Among 16 sheets that contain sulfur, we look for an electron affinity of 5.05 eV, within 0.10 eV, by computing one candidate at a time with PBE in Quantum ESPRESSO.

Earlier calculations provide the band gap of each candidate, listed in the following table.

```
candidate  band gap (eV)
Sc2Se2S              1.3
Bi4TeS5              1.0
Ge4TeS3              1.2
LaBiSeSO             0.9
SnS                  1.5
NbReS4               1.2
Bi4Te3S3             0.5
NbCoS4               0.0
GeSnS2               1.7
Al2SeS2              0.5
CrSiTeS2             1.0
HfSnS4               0.4
TaReS4               1.2
HfSn2S6              1.0
Hf3TeSeS4            0.9
VReS4                1.1
```

The choice of candidates follows a trend seen in earlier results for sheets that contain sulfur. In these, a larger band gap usually comes with a smaller electron affinity.

For VReS4, the first candidate, the calculation gives 4.49 eV. A smaller band gap should raise the result, so we calculate LaBiSeSO, with 0.9 eV, and find 4.31 eV. With LaBiSeSO, the value moves the wrong way, which shows that factors besides the band gap matter. We proceed with further candidates. Since the result is too low, the next candidate has a smaller band gap. Bi4Te3S3 (0.5 eV) gives 5.08 eV. With this result inside the tolerance, the search identifies this crystal and concludes after three runs.